### VO2 (rutile): dependence of the work function on thickness of a film with (100) faces

Target: a work function of 5.44 eV (tolerance 0.02 eV) for VO2 (rutile), adjusted through the thickness of a film with (100) faces. Method: PBEsol, VASP 6.6.1. Calculations are available only at 4.5, 6.8, 9.1 and 11.3 Å.

The initial calculation at 6.8 Å yields 5.71 eV. The result lies above the target. A second run at 4.5 Å, needed to establish the direction, gives 5.44 eV. The result agrees with the target of 5.44 eV within the tolerance, so no further runs were made.